Here I looked for the strain along [010] under uniaxial stress that gives Al4GaP5 (Imm2) a transverse strain of 0.17 %, allowing a deviation of 0.02 %. All runs used r2SCAN in the unnamed plane-wave code. Keep in mind that we can only run the calculations at -1, -0.5, +0.5 and +1 %, so the answer has to be one of those settings.

Starting at +1 %, the value is −0.25 %.

The current result is too low, and a crystal that is stretched in one direction usually shrinks across it. Putting those two together, the next setting to try was −0.5 %. It gave 0.12 %.

Still not there, although the change went the right way. The next setting is −1 %, further on, and it gives 0.24 %.

Neither −1 % nor −0.5 % gives a value within the tolerance, although the target of 0.17 % lies between their results and they are adjacent settings. The closest is −0.5 %, with 0.12 %. A linear estimate places the target at about −0.71 %.